**Searching among films that contain tin for a crystal with a chosen ionisation energy**

Among 9 films that contain tin, one with an ionisation energy of 5.3 eV within 0.1 eV is sought. The calculations use PBEsol in GPAW 26.7.0, one candidate at a time. From earlier calculations, mean nearest-neighbour distance is already known for each candidate:

<table>
<tr><th>candidate</th><th>crystal structure</th><th>film</th><th>mean nearest-neighbour distance (Å)</th></tr>
<tr><td>TlSn2SbO6(010)</td><td>Amm2</td><td>8.6 Å</td><td>2.044</td></tr>
<tr><td>CdSnP2(11-20)</td><td>P3m1</td><td>8.3 Å</td><td>2.473</td></tr>
<tr><td>SnS(110)</td><td>rock salt</td><td>12.2 Å</td><td>2.647</td></tr>
<tr><td>SnSe(001)</td><td>rock salt</td><td>14.9 Å</td><td>2.839</td></tr>
<tr><td>SnPb2Se3(11-20)</td><td>P-3m1</td><td>4.3 Å</td><td>2.771</td></tr>
<tr><td>HfSnO4(010)</td><td>Cmmm</td><td>13.6 Å</td><td>2.021</td></tr>
<tr><td>Na4SnS4(001)</td><td>P-42_1c</td><td>3.5 Å</td><td>2.563</td></tr>
<tr><td>GeSnO4(110)</td><td>I4_1md</td><td>4.6 Å</td><td>1.881</td></tr>
<tr><td>PbSnS2(110)</td><td>P4/mmm</td><td>5.9 Å</td><td>2.592</td></tr>
</table>

Guiding the choice is a rule from earlier results for films that contain tin: as mean nearest-neighbour distance rises, ionisation energy mostly falls.

The first candidate is GeSnO4(110), with an ionisation energy of 8.2 eV. Since the result is too high, PbSnS2(110) is chosen next for its larger mean nearest-neighbour distance of 2.592 Å, and it gives 4.3 eV. From the last two results, a straight line points to a mean nearest-neighbour distance of about 2.410 Å. Closest to that is CdSnP2(11-20), with 2.473 Å, which gives 5.1 eV. Too low. Next is TlSn2SbO6(010), whose mean nearest-neighbour distance of 2.044 Å is smaller, with a result of 5.3 eV. The search is complete after four runs, since this crystal meets the target.